At which biaxial strain in the (0001) plane does the minimum direct gap of AlGaInN3 (P3m1) come to 1.001 eV, within 0.007 eV? We run r2SCAN calculations in GPAW 26.7.0 to find out. Before these calculations, PBEsol relaxes all crystal structures. We restrict the search to 0, +0.75, +1.5 and +2.25 %, since the setup allows runs at these settings only.

We begin with a run at 0 %, which gives 0.853 eV. Because the first run starts at the end of the available range and falls short of the target, the search continues only on the remaining side. Setting +1.5 % follows and yields 0.962 eV.

The last two runs define a straight line that meets the target at roughly +2.04 %. We take +2.25 %, the nearest available setting, and obtain 1.003 eV. This lies within the tolerance, and the search closes after three runs.